Finding among tin-doped crystals a crystal with a given maximum gap near the Fermi level

The target is a maximum gap near the Fermi level of 1.211 eV, within 0.100 eV, and the candidates are 11 tin-doped crystals. Calculations with PBEsol in VASP are run for one candidate after another. For each candidate, the distance to the site's neighbours is already known from previous calculations and is listed below.

| candidate | crystal structure | defect | mean distance to neighbours (Å) |
|---|---|---|---|
| ScInN2 | Pmm2 | Sn-doped, cell of 24 atoms | 2.25 |
| Al3Ga3As4P2 | P3m1 | Sn-doped, cell of 36 atoms | 2.60 |
| FePO4 | P2_1/c | Sn-doped, cell of 24 atoms | 2.01 |
| YSc3O6 | R3 | Sn-doped, cell of 40 atoms | 2.21 |
| Al6Sb3As2P | P31m | Sn-doped, cell of 36 atoms | 2.74 |
| SiC | wurtzite | Sn-doped, cell of 48 atoms | 2.10 |
| Al2InAsP2 | P3m1 | Sn-doped, cell of 24 atoms | 2.56 |
| Ga3As2P | Imm2 | Sn-doped, cell of 30 atoms | 2.57 |
| NbVO5 | Pnma | Sn-doped, cell of 28 atoms | 1.91 |
| KBiF6 | P4_2/mcm | Sn-doped, cell of 32 atoms | 1.99 |
| MgZn2O3 | R3 | Sn-doped, cell of 24 atoms | 2.27 |

Earlier results for tin-doped crystals show that those with a larger distance to the site's neighbours mostly have a smaller maximum gap near the Fermi level. The next candidate is chosen with this in mind. Starting with Sn-doped Al6Sb3As2P, the calculated maximum gap near the Fermi level is 0.229 eV. To bring the value up, the next candidate should have a smaller distance to the site's neighbours. The choice is Sn-doped Al2InAsP2, at 2.56 Å, which gives 1.145 eV. With this result inside the tolerance, the crystal is identified, and the workflow stops after two runs.